## Adjusting share of Si replaced by Ge to reach a chosen Debye temperature for Si (diamond)

We want the share of Si replaced by Ge that brings the Debye temperature of Si (diamond) to 362.17 K, give or take 10.00 K. Calculations with PET-OMat-S, run in UPET 0.3.1, are used to find it. The set-up allows 0, 25, 50, 75 and 100 % only, so any answer has to come from one of these.

First run at 25 %: 514.35 K. Too high so far. A second run at 50 % is needed to see which way to move. Result: 438.86 K. Drawing a straight line through the last two points puts the target near 75 %. We run the nearest available setting, 75 %, and get 380.78 K. Going the right way, though not yet far enough. At 100 % the result is 329.07 K. Neither 75 % nor 100 % is close enough, although 362.17 K lies between their results and no setting exists in between. The nearer of the two is 75 %, at 380.78 K. A linear estimate gives roughly 84 % for the target.